Among 16 crystals that contain tin, the one with a mean nearest-neighbour distance of 2.76 Å, within 0.04 Å, was sought. The mean nearest-neighbour distance was calculated for one candidate at a time with SevenNet-0 in SevenNet. The mean atomic mass of each candidate is already known and is listed below.

```
candidate,structure,mean atomic mass (u)
CdCu2SnO4,I4mm,52.78
Rb2SnBr6,Fm-3m,85.45
Hf2SnO6,Immm,63.52
HfSnSe4,P-4m2,102.18
TiSn3Se8,R-3m,86.31
Ni2CuSn,Heusler,74.91
HfCd2SnO6,R3,61.80
SiSn3O8,R-3,42.68
Sn3SeS2,Immm,83.20
CaTiSnPbO6,I-4,50.98
CdCu2SnTe4,I-42m,108.58
Ca2Hg3Sn,R-3m,133.44
NbVSn2O8,Immm,42.44
CdSnO3,Pnma,55.82
Rb2SnF6,P-3m1,44.85
HfSnO4,Pnc2,60.20
```

The selection was guided by earlier results for crystals that contain tin, in which a higher mean atomic mass is mostly accompanied by a larger mean nearest-neighbour distance. The calculation for Hf2SnO6, taken first, gave 2.21 Å. Too low a result led to the choice of a crystal with a higher mean atomic mass, namely HfSnSe4 (102.18 u), which yielded 2.74 Å. With this, the sought crystal was found after two runs in total.